Which of the 16 crystals of two elements reaches a density of 15.0 g/cm³, within 0.4 g/cm³? To answer this, EAM calculations in LAMMPS are run for one candidate at a time.

Already known for all candidates, the mean atomic mass is listed below.

| candidate | structure | mean atomic mass (u) |
|---|---|---|
| TiAg | C2/m | 77.9 |
| Cu2Ag3 | P4/nmm | 90.1 |
| Fe3Pd | Cu3Au type | 68.5 |
| AgAu4 | P-1 | 179.2 |
| CoCu3 | I4/mmm | 62.4 |
| TaMo7 | P2/m | 106.6 |
| AlW6 | Fmmm | 161.4 |
| Ag4Pt | R-3m | 125.3 |
| Mg3Ag13 | P4mm | 92.2 |
| Ta7Ag | Im-3m | 171.8 |
| FePd5 | Cm | 98.0 |
| NiAu | R-3m | 127.8 |
| CoCu | P4/mmm | 61.2 |
| Co9Cu | Amm2 | 59.4 |
| MgZr | R-3m | 57.8 |
| WMo | Cmme | 139.9 |

Earlier results for crystals of two elements show that those with a higher mean atomic mass mostly have a higher density, and this guides the choice. First in line is Ta7Ag, whose density is 15.7 g/cm³. This is too high, so a crystal with a lower mean atomic mass is next: AlW6, with 161.4 u. It gives 16.5 g/cm³. Moving away from the target, the result for AlW6 goes against the rule of thumb, and the mean atomic mass is evidently not all that counts. The search goes on. With the result too high, WMo is chosen for its lower mean atomic mass of 139.9 u. It yields 14.7 g/cm³. Here the search stops, since this crystal meets the target within the tolerance.